### Screening crystals of space group R3m that contain selenium for a target formation energy

To find a crystal among 11 crystals of space group R3m that contain selenium whose formation energy equals -0.9956 eV/atom within 0.0300 eV/atom, we calculated the formation energy candidate by candidate using optB88-vdW in CP2K. For each candidate, the volume per atom obtained in earlier calculations is given in the table below.

```json
[
  {"candidate": "GeBiSbSe4", "volume per atom (Å³)": 26.8},
  {"candidate": "MoSeS", "volume per atom (Å³)": 19.9},
  {"candidate": "ZnTlAsSe", "volume per atom (Å³)": 28.4},
  {"candidate": "Sb2TeSe2", "volume per atom (Å³)": 30.4},
  {"candidate": "MgZnSe2", "volume per atom (Å³)": 25.4},
  {"candidate": "ZrSeS", "volume per atom (Å³)": 24.2},
  {"candidate": "GaInSeS", "volume per atom (Å³)": 26.4},
  {"candidate": "ZnCdSe2", "volume per atom (Å³)": 26.8},
  {"candidate": "Ge2BiSbSe5", "volume per atom (Å³)": 27.8},
  {"candidate": "HgSnTeSe", "volume per atom (Å³)": 29.2},
  {"candidate": "ZnInAsSe", "volume per atom (Å³)": 27.1}
]
```

Among crystals of space group R3m that contain selenium, earlier results indicate that a larger volume per atom is mostly accompanied by a higher formation energy. This relation was used to select the next candidate.

For the first candidate, ZnTlAsSe, we obtain a formation energy of -0.2040 eV/atom. The value exceeds the target, and we therefore selected ZrSeS, whose volume per atom of 24.2 Å³ is smaller. Its calculation gives -1.4516 eV/atom. A straight line through the last two results puts the target at a volume per atom of about 25.7 Å³. Of those left, MgZnSe2 comes nearest (25.4 Å³), and it gives -0.9900 eV/atom. The crystal thus meets the target of -0.9956 eV/atom within the tolerance and is the one the search was aimed at.